Finding the pressure that gives Al2CO (P-6m2) a chosen volume per atom

This section describes how I searched for the pressure at which the volume per atom of Al2CO (P-6m2) equals 10.22 Å³ within 0.02 Å³, with calculations at the r2SCAN level in VASP 6.6.1. Only 0, 3, 6 and 9 GPa can be used as settings.

A first run at 0 GPa results in 10.39 Å³.
I found the value to be too high. As pressure lowers the volume per atom, the next setting to try was 3 GPa, and it gave 10.23 Å³.
That is close enough to the target of 10.22 Å³, and no further runs were needed.